### Search for the strain along [111] under uniaxial stress at which AlP (zinc blende) reaches a target electronic permittivity

This section describes a search for the strain along [111] under uniaxial stress that brings the electronic permittivity of AlP (zinc blende) to 8.317, with a tolerance of 0.004. All runs use PBEsol in the unnamed plane-wave code. The available settings are limited to 0, +1.2, +2.4 and +3.6 %, and no runs are possible at other values.

The search is started at 0 %, where 8.303 is found. With the first run made at a limit of the range and its value too low, settings on only one side are left for consideration. +1.2 % is selected next. The result is 8.319. The target is thereby met within the tolerance, so no further runs are made. If the results are interpolated, a value of exactly 8.317 corresponds to a setting of about +1.05 %.